Using VASP with PBEsol, a series of runs for Mg8SeS7 (P3m1) was made to locate the strain along [0001] under uniaxial stress that gives a minimum direct gap of 2.69 eV to within 0.01 eV. At -1, -0.5, 0, +0.5 and +1 %, and at no other setting, runs could be performed.

Starting at 0 %, the calculation yields 2.65 eV.

Because the value is too low and one point alone gives no direction, the next run is placed at -1 %. It yields 2.72 eV.

A linear estimate from the last two points puts the target near -0.57 %, so the next run is at -0.5 %, the closest available setting. It yields 2.69 eV.

This lies within the tolerance, so the search ends here.